Among 12 crystals that contain magnesium, the aim is to find one with a formation energy of -0.62 eV/atom, within 0.07 eV/atom. The formation energy is calculated with r2SCAN in VASP 6.6.1, one candidate at a time.

Previous calculations have determined the mean nearest-neighbour distance of all candidates. The table gives these results.

```
candidate            mean nearest-neighbour distance (Å)
K2MgCl4 (I4/mmm)                                  2.6513
LaMgAlO4 (Aem2)                                   1.9003
Mg2CuGe (F-43m)                                   2.8027
Mg3Zn3Cd2Te8 (Cmm2)                               2.7241
MgCdHgTe3 (C222)                                  2.8176
CaMg2AsN (P4/mmm)                                 2.3453
MgIn2O4 (spinel)                                  2.0733
Mg2Hg4Se3S3 (P3m1)                                2.5575
Mg4Hg2Te4SeS (C2)                                 2.6665
Mg2GaIn3O8 (R-3m)                                 2.0420
MgZnCd2O4 (Pm)                                    2.0257
Mg2Ge3O8 (C2/m)                                   1.8927
```

For crystals that contain magnesium, those with a larger mean nearest-neighbour distance have mostly shown a higher formation energy in earlier results. The choice of the next candidate follows this pattern.

For the first candidate, CaMg2AsN, the formation energy is -1.02 eV/atom. The value falls short of the target, so the search moves to a larger mean nearest-neighbour distance. The next candidate, Mg2Hg4Se3S3, has 2.5575 Å. It yields -0.63 eV/atom. With this result the sought crystal is found. The search is complete.